Which crystal should we pick? The candidates are 10 crystals of space group R3m. The goal is a minimum direct gap of 0.48 eV, within 0.03 eV. We compute the minimum direct gap of each candidate separately, with PBEsol+D3(BJ) in GPAW 26.7.0.

Each candidate's mean nearest-neighbour distance is known from earlier calculations. The table lists them.

```json
[
  {"candidate": "GaBP2", "mean nearest-neighbour distance (Å)": 2.06},
  {"candidate": "Mg2PI", "mean nearest-neighbour distance (Å)": 2.52},
  {"candidate": "Mg2PBr", "mean nearest-neighbour distance (Å)": 2.47},
  {"candidate": "Mg2PCl", "mean nearest-neighbour distance (Å)": 2.44},
  {"candidate": "GaAlAs2", "mean nearest-neighbour distance (Å)": 2.44},
  {"candidate": "GaSe", "mean nearest-neighbour distance (Å)": 2.44},
  {"candidate": "GaAlSb2", "mean nearest-neighbour distance (Å)": 2.63},
  {"candidate": "AlBAs2", "mean nearest-neighbour distance (Å)": 2.16},
  {"candidate": "Al2O3", "mean nearest-neighbour distance (Å)": 1.87},
  {"candidate": "GaInS2", "mean nearest-neighbour distance (Å)": 2.42}
]
```

Among crystals of space group R3m, a larger mean nearest-neighbour distance mostly goes with a smaller minimum direct gap. This guides our choice. Our first calculation is for GaBP2. It gives 1.15 eV. Too high, so the next pick has a larger mean nearest-neighbour distance. That is AlBAs2, at 2.16 Å, and it comes out at 0.63 eV. Since the value exceeds the target, the next candidate should have a larger mean nearest-neighbour distance. This is GaInS2, at 2.42 Å, which yields 0.97 eV. Against expectation, GaInS2 moved us away from the target. The mean nearest-neighbour distance does not settle everything. We continue the search. Since the value exceeds the target, the next candidate should have a larger mean nearest-neighbour distance. This is Mg2PI, at 2.52 Å, which yields 1.11 eV. The result for Mg2PI moved away from the target. This goes against the rule of thumb. So the mean nearest-neighbour distance is not all that counts. We carry on. Since the value exceeds the target, the next candidate should have a larger mean nearest-neighbour distance. This is GaAlSb2, at 2.63 Å, which yields 0.48 eV. This crystal meets the target, 0.48 eV, and we stop after five runs.